Which of the crystals of space group Cm has the required shear modulus

Which of 8 crystals of space group Cm has a shear modulus of 28.78 GPa, within 3.00 GPa? To answer this, we calculate the shear modulus of one candidate after another with GFN1-xTB in tblite 0.8.0. For each candidate, the mean nearest-neighbour distance has already been calculated. The table gives these values.

```
candidate,mean nearest-neighbour distance (Å)
Ge13Sn,2.501
Ti3VC2N2,2.036
HfTaSi8C10,1.941
SiGe4Sn5,2.527
Ga5SbAs4,2.511
Al2Ga2InAs2P3,2.404
Cu3I2Br,2.608
HfTiSi8C10,1.929
```

The choice is guided by a tendency seen in earlier results for crystals of space group Cm: a larger mean nearest-neighbour distance mostly goes with a lower shear modulus.

For Al2Ga2InAs2P3, the first candidate, the shear modulus is found to be 32.80 GPa. Too high a value calls for a larger mean nearest-neighbour distance. The next candidate is Ge13Sn, at 2.501 Å, and it yields 32.02 GPa. As the result is too high, we proceed to SiGe4Sn5, whose mean nearest-neighbour distance of 2.527 Å is larger. The calculation gives 23.12 GPa. The result falls short of the target. We therefore turn to Ga5SbAs4, whose mean nearest-neighbour distance is smaller at 2.511 Å, and obtain 27.87 GPa. The value is within the tolerance of the target, and this crystal is the one sought.